# Selection among crystals of four elements of a crystal with a prescribed bulk modulus

The aim is to identify, among 16 crystals of four elements, one with a bulk modulus of 66.66 GPa within 5.00 GPa. The candidates are calculated one after the other with PET-OMAD-S in UPET 0.3.1. From earlier calculations, the volume per atom is known for each of the candidates. The table below gives these values.

| candidate | volume per atom (Å³) |
|---|---|
| Mg2Cu2SnSb (P-4m2) | 19.4 |
| Cs2CdPbBr6 (P4/mmm) | 36.8 |
| Rb2NbVO6 (Fm-3m) | 12.1 |
| Zn3HgSe2S2 (P3m1) | 22.2 |
| Al2In2SbAs3 (Fmm2) | 26.9 |
| ZnCdHgTe3 (Imm2) | 32.2 |
| TaNbMo2As8 (Cm) | 17.1 |
| Sc2Ta2GaAs (F222) | 17.6 |
| ScGa3In2N6 (P3m1) | 13.2 |
| ZnGaInTe4 (I-4) | 31.0 |
| Na3LiH8N4 (C2) | 10.5 |
| ZrTiSi2Ge2 (F222) | 15.9 |
| Mg14SiGeN12 (I222) | 11.6 |
| ZrTiV2Si8 (C222) | 13.8 |
| GaSb3As3P (Pmm2) | 23.5 |
| Cd3Hg3SeS5 (P3m1) | 25.6 |

For crystals of four elements, a larger volume per atom has mostly been found to go with a lower bulk modulus in earlier results, and the choice of the next candidate is guided accordingly.

1. The first candidate is ZrTiV2Si8, for which a bulk modulus of 148.16 GPa is obtained.
2. The value is too high. The next candidate is therefore Al2In2SbAs3, whose volume per atom is larger, at 26.9 Å³, and for which 56.17 GPa is obtained.
3. A straight line through the last two results places the target at a volume per atom of about 25.4 Å³. Of the candidates left, Cd3Hg3SeS5 comes nearest, with 25.6 Å³, and it gives 57.33 GPa.
4. Since the value falls short of the target, a candidate with a smaller volume per atom is chosen, namely GaSb3As3P (23.5 Å³). The calculation yields 47.68 GPa.
5. For GaSb3As3P, the result departs from the target instead of approaching it. The volume per atom therefore cannot be the sole guide, and the search goes on. To raise the result, a crystal with a smaller volume per atom is required, and Mg2Cu2SnSb, with 19.4 Å³, is selected. It gives 69.38 GPa.

The result lies within the tolerance of the target, so this is the crystal that was looked for, and the search is concluded after five runs.